This section finds the biaxial strain in the (001) plane giving W2Se3S (P2/m) a volume per atom of 19.8 Å³, within 0.1 Å³, using PBE+D3(BJ) calculations in GPAW. The data set contains runs at -1, 0, +1 and +2 % and at no other settings.

The first run, at 0 %, gives 19.2 Å³.

+2 % is chosen next. The value so far is too low, and stretching a crystal usually gives it more volume. The run with +2 % gives 19.8 Å³.

The result matches 19.8 Å³ within the tolerance. The search ends after two runs.